Which of 9 crystals that contain barium has a formation energy of -1.0727 eV/atom (tolerance 0.0900 eV/atom)? Candidates are evaluated sequentially with PBEsol in VASP.

For each candidate, the volume per atom is available from earlier calculations and is given in the table below.

```
candidate	structure	volume per atom (Å³)
Ba4Mg2P3Cl3	C2/m	31.17
BaW6O18	P6mm	14.52
Ba3Nb2SnO9	P4/mmm	13.73
Ba2PbSb2	Cmc2_1	38.25
BaSrScNbO6	R3	13.38
BaSr2S3	P-3m1	28.46
Ba2TiTaO6	P4/mmm	13.19
BaSbBr	Fdd2	37.68
BaPtPb	P-6m2	29.48
```

For crystals that contain barium, a higher formation energy is mostly found together with a larger volume per atom, according to earlier results. Candidates are chosen accordingly.

Starting with Ba2PbSb2, the formation energy is -0.7725 eV/atom. The next candidate, BaSbBr, has a smaller volume per atom of 37.68 Å³, chosen because the last result was too high. Its result is -1.0292 eV/atom. As this result lies within tolerance of the target value, this crystal is the one sought.